The aim was to find which of 10 crystals that contain arsenic has a transverse speed of sound of 2.46 km/s to within 0.02 km/s. Candidates were calculated one after another with UPET at the PET-OMat-S level. The candidates are listed below together with their known mean atomic mass.

| candidate | structure | mean atomic mass (u) |
|---|---|---|
| AlInAsP | Pmm2 | 61.9 |
| In4AsP3 | Cm | 78.4 |
| PtAs2 | Pnnm | 115.0 |
| Li4Mn4As3P | P4mm | 41.9 |
| Al4As3P | P-43m | 45.5 |
| GaAs | Pa-3 | 72.3 |
| TaAsP | C2/m | 95.6 |
| In3AsP2 | Cc | 80.2 |
| Al4In2As5P | Cm | 61.9 |
| In4AsP3 | P-43m | 78.4 |

The choice of the next candidate was based on earlier results for crystals that contain arsenic, according to which a higher mean atomic mass is mostly accompanied by a lower transverse speed of sound.

1. For In4AsP3 (P-43m), the first candidate, the transverse speed of sound was calculated as 2.50 km/s.
2. Since the value exceeded the target, In3AsP2, with a higher mean atomic mass of 80.2 u, was calculated next, yielding 2.48 km/s.

This crystal matches the target of 2.46 km/s within the tolerance and was accordingly taken as the result of the search.